At which biaxial strain in the (111) plane does the mean nearest-neighbour distance of GeFe2O4 (spinel) come to 1.8612 Å, within 0.0007 Å? This was answered with PBEsol calculations in VASP. Runs were possible only at -3, -2, -1 and 0 %.

A first calculation at 0 % returned 1.8747 Å.

It is known that stretching a crystal usually moves its atoms apart. Because the current value was too high, -1 % was chosen next. It gave 1.8701 Å.

A straight line through the two latest runs gave about -2.9 % for the target, so the next run was at -3 %, the closest available. It gave 1.8608 Å.

This was within the tolerance, and the search for 1.8612 Å ended after three runs.

All runs described above are listed below in the order in which they were made.

```
strain (%)	mean nearest-neighbour distance (Å)
0	1.8747
-1	1.8701
-3	1.8608
```